## Which share of Pd replaced by Pt gives the wanted lattice parameter a for La2Al3Ga3Pd4 (P6/mmm)

Question: at which share of Pd replaced by Pt does the lattice parameter a of La2Al3Ga3Pd4 (P6/mmm) come to 5.5585 Å, within 0.0030 Å? I answer it with PET-MAD-S 1.6 calculations in UPET. I have no settings other than 0, 25, 50, 75 and 100 % to work with.

I begin with 0 % and get 5.5034 Å. Since the first run sat at an extreme setting and gave too low a value, only one direction is left to search. The next run used 50 %. It gave 5.5205 Å. Still short of the target. I move further, to 75 %: 5.5397 Å. A straight line through the last two runs reaches the target at about 99 %. The nearest setting available is 100 %, which gives 5.5575 Å. That is within the tolerance, so I stop here.